Among 14 crystals of space group Cm, the search looks for one with a band gap of 2.273 eV (within 0.100 eV). Each candidate is calculated separately with PW91 in SIESTA 5.4.2. Structural relaxation was done beforehand with PBEsol, and the values here were calculated on those structures.

The search uses the mean atomic mass of each candidate, already known and given in this table.

| candidate | mean atomic mass (u) |
|---|---|
| Al5Ni2Cu3 | 44 |
| In2SiGeO7 | 40 |
| TaNbAl2O8 | 38 |
| Zr2SiC3 | 41 |
| Si3SnC4 | 31 |
| Ga2In2Sb3As | 101 |
| Al3GaIn2P6 | 47 |
| ZrTi3O8 | 30 |
| Al4GaInSb2As4 | 70 |
| Ga2In2As3P | 78 |
| SiGe3Sn2N8 | 43 |
| Na2Ag2Sb4Se7S | 83 |
| Hf2SiC3 | 70 |
| InB2PN2 | 33 |

Among crystals of space group Cm, earlier results suggest that the band gap mostly falls as the mean atomic mass rises. The search uses this to choose the next candidate.

1. The first candidate is Ga2In2Sb3As, and its band gap comes out as 0.000 eV.
2. Too low, so the next choice is Al3GaIn2P6, whose mean atomic mass is lower (47 u). The result is 1.410 eV.
3. The last result is too low, so a crystal with a lower mean atomic mass is next: ZrTi3O8, whose mean atomic mass is 30 u. It gives 2.268 eV.

The search stops here, since this crystal is the one that was looked for.